The thickness of a film with (010) faces at which the ionisation energy of InAgS2 (Pna2_1) reaches 6.026 eV, within 0.007 eV, was determined by calculations with r2SCAN in the unnamed plane-wave code. The settings at which runs are possible are limited to 4.1, 8.2, 12.3 and 16.3 Å.

The first run, at 12.3 Å, gave 6.053 eV. Too high a value was obtained, and one run does not show which way to go. A second run at 4.1 Å gave 6.173 eV. Since the value moved away from the target, a run on the other side at 16.3 Å followed and gave 6.027 eV. This agrees with the target of 6.026 eV within the tolerance. In total, three runs were made.